Search among crystals that contain sulfur for a chosen band gap

The question here is which of 16 crystals that contain sulfur has a band gap of 1.164 eV, within 0.100 eV. The band gap was calculated with PBE in Elk 10.4.9, for one candidate at a time. All structures were taken from an earlier relaxation with PBEsol.

The following table gives the known mean atomic mass of each candidate.

```
candidate       structure  mean atomic mass (u)
SrS             rock salt                  59.8
Hg2SeS                R3m                 128.1
Zn2Cd4Se3S3          P3m1                  76.1
BaS             rock salt                  84.7
TiMoSeS              P3m1                  63.7
Mg2SeS              P-4m2                  39.9
LiSbS2              P-3m1                  48.2
ZrSiS              P4/nmm                  50.5
Zn2SeS                R3m                  60.4
Cd4Pb2Se3S3          P3m1                  99.8
Na2S         antifluorite                  26.0
LaCuSO             P4/nmm                  62.6
CdHgTeS              P3m1                 118.2
Zn4TeSeS2            Pmm2                  66.5
GaCuSeS            P4/mmm                  61.1
MgS           zinc blende                  28.2
```

For crystals that contain sulfur, earlier results indicate that the band gap is mostly smaller where the mean atomic mass is higher. The choice of candidates follows this trend.

The first candidate is MgS, whose band gap comes out as 3.490 eV. Since the result is too high, we moved to a higher mean atomic mass and calculated BaS (84.7 u), obtaining 2.174 eV. A linear estimate from the last two results places the target near a mean atomic mass of 128.1 u. The closest remaining candidate is Hg2SeS, at 128.1 u, which gives 0.000 eV. A straight line through the last two results puts the target at a mean atomic mass of about 104.9 u. Of the candidates left, Cd4Pb2Se3S3 comes nearest (99.8 u), and it gives 1.100 eV. With 1.100 eV, the result for Cd4Pb2Se3S3 is within the tolerance, and the search ends after four runs.